Our target is a band gap of 2.78 eV for Zn5CdTe6 (Cm), within 0.04 eV. We vary the share of Zn replaced by Mg and calculate each setting with HSE06@PBE in GPAW. We relax the crystal structures with r2SCAN before these calculations. At present the workflow accepts just the settings 0, 20, 60, 80 and 100 %.

We start at 20 % and get 1.89 eV.

Since the value is too low and one point gives no direction, we make a second run at 80 %. It yields 2.56 eV.

Drawing a straight line through the last two results, we expect the target at about 100 %. The closest setting we can use is 100 %, which gives 2.76 eV.

This is within the tolerance, so the search ends.